A search was made among 15 crystals of space group P-4m2 for a mean nearest-neighbour distance of 2.41 Å, within 0.02 Å, with each candidate calculated in turn using PBEsol in GPAW. Values of the mean atomic mass, already known for every candidate, are given in the table below.

\begin{tabular}{lr}
\hline
candidate & mean atomic mass (u) \\
\hline
GaBAs2 & 58 \\
ZnS3 & 40 \\
ZnPbSe2 & 108 \\
NbPt2Mo5 & 120 \\
HfGe2Sn & 111 \\
Ge2SnPb & 118 \\
Hg2TeSe & 152 \\
Ca2Sn3Pb3 & 132 \\
Si5Ge6Pb & 65 \\
AlBSb2 & 70 \\
TiSi3C4 & 23 \\
In4Sb3P & 107 \\
V6NiSi & 49 \\
Ga2AsP & 61 \\
Si11Sn & 36 \\
\hline
\end{tabular}

For crystals of space group P-4m2, previous results indicated that the mean atomic mass and the mean nearest-neighbour distance mostly rose together, those with a higher mean atomic mass having a larger mean nearest-neighbour distance. This informed the selection.

1. The first calculation, for GaBAs2, yielded 2.21 Å.
2. As the value fell short of the target, the next candidate was AlBSb2, whose mean atomic mass was higher at 70 u. The result was 2.41 Å.

This crystal satisfied the requirement of 2.41 Å, and the search closed after two runs.